### Selecting films with (100) faces by minimum direct gap

Which of 9 films with (100) faces has a minimum direct gap of 1.1 eV, within 0.1 eV? The minimum direct gap is calculated with PBEsol in VASP, one candidate at a time.

Earlier calculations already provide the mean nearest-neighbour distance for each candidate. These values are:

```
candidate        crystal structure                    film  mean nearest-neighbour distance (Å)
In5SbAs2P2(100)              I-4m2                   4.3 Å                                 2.55
Al5SbAs4(100)                I-4m2                   4.1 Å                                 2.42
SrHf2PbO6(100)               I-42m                  11.4 Å                                 2.11
MgZn2Te2Se(100)               Imm2                   6.4 Å                                 2.53
HfO2(100)                   rutile                   9.6 Å                                 1.99
Hf2SO3(100)                      –  10 Å, S at the surface                                 2.09
AgAuS(100)                    Cmcm                   8.9 Å                                 2.41
HfSnO4(100)                   Cmmm                  13.5 Å                                 2.02
Ag3PS4(100)                 Pmn2_1                   3.8 Å                                 2.16
```

Earlier results show a trend for films with (100) faces. Those whose mean nearest-neighbour distance is larger mostly have a smaller minimum direct gap, and this guides the selection. The search begins with Al5SbAs4(100), which gives 1.4 eV. Too high. Next is MgZn2Te2Se(100), whose mean nearest-neighbour distance is larger at 2.53 Å. Result: 1.9 eV. Contrary to the rule of thumb, MgZn2Te2Se(100) lies further from the target than the previous candidate. The mean nearest-neighbour distance evidently does not decide the outcome alone, and the search goes on. Since the value is above the target, the next candidate has a larger mean nearest-neighbour distance: In5SbAs2P2(100) at 2.55 Å, giving 1.1 eV. This value matches the target of 1.1 eV within the tolerance, so the search ends with this crystal.